**Adjusting biaxial strain in the (001) plane in SiGeSnS6 (Cc) until the minimum direct gap matches the target**

Goal: a minimum direct gap of 1.847 eV for SiGeSnS6 (Cc), within 0.005 eV, by tuning the biaxial strain in the (001) plane. Calculations: PBE in VASP. For this, I am restricted to runs at -3, -2, -1 and 0 %.

The first run, at 0 %, gives 1.873 eV. My starting point was already at the end of the range, and the result there was too high. That leaves only one direction to go, so the next run was -1 %, which gave 1.847 eV. That matches 1.847 eV within tolerance. Done.